A band gap of 0.742 eV, within 0.006 eV, was sought for Si (P6_3/mmc) by varying the strain along [0001] under uniaxial stress. All runs were performed with r2SCAN in VASP. Only the values 0, +0.8, +1.6 and +2.4 % can be sampled in the calculations.

At 0 %, the first calculation yielded 0.618 eV.

With the first run placed at the end of the range and its value found to be too low, the settings on one side were excluded. The calculation at +0.8 % followed and gave 0.659 eV.

According to a straight line through the two latest results, the target lies at about +2.42 %. At +2.4 %, the nearest possible setting, 0.738 eV was obtained.

This result is within the tolerance, so the search was concluded.